**Target mean nearest-neighbour distance of Au5Sn (R32): search over biaxial strain in the (0001) plane**

The biaxial strain in the (0001) plane at which the mean nearest-neighbour distance of Au5Sn (R32) comes to 2.9454 Å, within 0.0020 Å, is sought. Calculations were performed with PBE in VASP 6.6.1. No settings other than -2.25, -1.5, -0.75 and 0 % were considered in the calculations.

A first run is made at -2.25 %. It gives 2.8989 Å. The next run used -0.75 %, which gave 2.9350 Å. This setting was chosen on the side indicated by physics, since stretching a crystal usually moves its atoms apart and the preceding value was too low. A straight line through the last two runs reaches the target at about -0.32 %. The nearest available setting is 0 %, which gives 2.9443 Å. The target 2.9454 Å is thereby reached within the tolerance, and no further runs were made.

A complete record of the runs, arranged in the order in which they were made, is given in the table below.

| strain (%) | mean nearest-neighbour distance (Å) |
|---|---|
| -2.25 | 2.8989 |
| -0.75 | 2.9350 |
| 0 | 2.9443 |